**Screening crystals of space group R-3m by band gap**

Looking for a band gap of 5.041 eV within 0.200 eV among 12 crystals of space group R-3m, calculating one candidate at a time with HSEsol in VASP 6.6.1. Structures come from an earlier relaxation with r2SCAN.

Known mean atomic mass values for the candidates:

| candidate | mean atomic mass (u) |
|---|---|
| Cd6Sb3As | 111.47 |
| MgCdSe2 | 73.66 |
| MgNiO2 | 28.75 |
| Mg6Sb3As | 58.60 |
| TiSn3Te8 | 118.73 |
| MgCN2 | 16.08 |
| TiSn3Se8 | 86.31 |
| Ba2SrNb2O8 | 52.01 |
| Bi2Te3 | 160.15 |
| AgInTe2 | 119.47 |
| Cu6Sb3As | 82.15 |
| TiSn3S8 | 55.04 |

For crystals of space group R-3m, past results show mean atomic mass and band gap mostly moving in opposite directions: a higher mean atomic mass, a smaller band gap. That steers the search.

The first run is AgInTe2, giving 0.000 eV. That falls short. Trying a lower mean atomic mass with MgCN2 (16.08 u) gives 5.019 eV. So this crystal is the one the search was after. Done after two runs.